### Finding the biaxial strain in the (001) plane that gives Hf3TiC4 (Pmmm) a wanted mean nearest-neighbour distance

At what biaxial strain in the (001) plane does Hf3TiC4 (Pmmm) have a mean nearest-neighbour distance of 2.22 Å, to within 0.01 Å? I find out with calculations in VASP, using PBEsol. I can only run calculations at the following settings: -2, -1, 0, +1 and +2 %.

A first calculation at +1 % yields 2.26 Å.

The value so far is too high. Since stretching a crystal usually moves its atoms apart, I move to 0 %, which gives 2.25 Å.

On a straight line through the last two runs the target lies at about -3.0 %, so I go to -2 %, the nearest setting on offer. It gives 2.22 Å.

The result falls inside the tolerance, and I stop the search at this point.